Here the task is to tune the pressure until the density of W2MoS9 (Cmmm) is 3.84 g/cm³, within 0.01 g/cm³. The runs are done with PBEsol in GPAW. The settings you can choose from are 0, 0.5, 1 and 2 GPa, and nothing in between can be run.

The first run, at 0 GPa, gives 3.81 g/cm³. So far the value is too low. Since pressure raises the density, the next run uses 1 GPa, which gives 3.86 g/cm³.

The linear estimate from the last two runs is about 0.60 GPa. Of the available settings, 0.5 GPa is nearest. It gives 3.84 g/cm³. That meets the target of 3.84 g/cm³ within the tolerance, and the search ends.